I want the mean nearest-neighbour distance of BiSb (R3m) to come to 3.014 Å, within 0.001 Å, and I search for the biaxial strain in the (11-20) plane that achieves this with PBEsol calculations in VASP 6.6.1. For this exercise, runs are possible at 0, +1.5, +3 and +4.5 % only.

I begin with 0 %, which yields 3.004 Å.

The value so far is too low. Since stretching a crystal usually moves its atoms apart, I know which side to search on, and I try +1.5 % next. It gives 3.008 Å.

That step was in the right direction, though too small. At +3 %, further along, I get 3.011 Å.

According to a linear estimate from the last two runs, about +4.5 % should hit the target. The nearest available choice is +4.5 %. It yields 3.014 Å.

The result lies within the tolerance, so I am done after four runs.